Which of 12 films that contain silicon has a work function of 3.32 eV, within 0.04 eV? I calculated the work function with PBE in Quantum ESPRESSO 7.5, one candidate at a time.

The following table shows, for every candidate, the mean nearest-neighbour distance known from earlier calculations.

| candidate | crystal structure | film | mean nearest-neighbour distance (Å) |
|---|---|---|---|
| HfNi2Si2(100) | I4/mmm | 3.8 Å | 2.3327 |
| Pt2SiGe(010) | P2_1/m | 3.7 Å | 2.4468 |
| Ti2CoNiSi2(100) | Pmn2_1 | 7.3 Å | 2.3459 |
| PdPtSiGe(100) | Pmn2_1 | 5.4 Å | 2.4332 |
| HfTaSi(110) | Fmmm | 8.9 Å | 2.6542 |
| CoNiIrSi6(100) | I4mm | 7.7 Å | 2.3282 |
| CaSi(001) | Cmcm | 11.7 Å | 2.7446 |
| Si2GeC5(010) | Cm | 4.5 Å | 1.6511 |
| FeSi2(111) | fluorite | 9.3 Å | 2.3003 |
| FeRu2Si(110) | Heusler | 8.3 Å | 2.5074 |
| PdW2Si2Ge(010) | – | 8 Å, Pd at the surface | 2.6156 |
| CrSi(11-20) | P6_3/mmc | 4.2 Å | 2.3364 |

I relied on a trend seen in earlier results for films that contain silicon: where the mean nearest-neighbour distance is larger, the work function mostly falls.

The first candidate is HfTaSi(110), and its work function comes out as 3.80 eV.

The result lies above the target, so the next candidate was CaSi(001), with a larger mean nearest-neighbour distance of 2.7446 Å. Its result is 3.33 eV.

So this is the crystal that the search was meant to find, reached after two runs.